Goal: find the share of W replaced by In at which the volume per atom of W (bcc) reaches 16.15 Å³, within 0.40 Å³. Calculations with r2SCAN in GPAW. We can compute at 0, 25, 50, 75 and 100 %, and at no setting in between.

Run 1: 50 %, result 17.82 Å³. Result too high, direction unknown. At 0 %: 15.97 Å³. The target is met within tolerance after two runs. No further runs. Interpolated setting for exactly 16.15 Å³: about 4.9 %.